This entry identifies which of 12 crystals of space group R-3 has a density of 6.452 g/cm³, within 0.200 g/cm³. It calculates the density for one candidate at a time with PBE in VASP 6.6.1. Each candidate comes with a known mean atomic mass, given below.

```
candidate  mean atomic mass (u)
SiGe6                     66.27
Mo3Se4                    86.25
Sc                        44.96
LiY3                      68.41
Si6B                      25.62
In6As                    109.12
PdPt2Se6                 107.82
MoBr3                     83.92
Al2O3                     20.39
Hf2SnTe6                 137.92
Zn6O                      58.33
K                         39.10
```

Among crystals of space group R-3, a higher mean atomic mass mostly goes with a higher density, according to earlier results. The search uses this to choose candidates.

1. Starting with SiGe6, the search obtains 4.721 g/cm³.
2. That is too low, so the next candidate has a higher mean atomic mass: Mo3Se4, with a mean atomic mass of 86.25 u. It gives 6.472 g/cm³.

After two runs, Mo3Se4 reaches the target with a value of 6.472 g/cm³.